This study searches for the pressure that brings the density of PdTe2 (CdI2 type) to 8.32 g/cm³, to within 0.04 g/cm³, using r2SCAN calculations in GPAW 26.7.0. Runs can be performed at 0, 2, 4, 6 and 8 GPa, and at no settings in between.

A first calculation at 0 GPa returns 8.05 g/cm³. At this point the result is too low. It is known that pressure raises the density. This points the search toward 4 GPa, where the value is 8.56 g/cm³. According to a straight line through the previous two runs, the target lies at about 2.1 GPa. At 2 GPa, the setting closest to this, the calculation gives 8.32 g/cm³. The result lies within the tolerance, and the search is complete after three runs.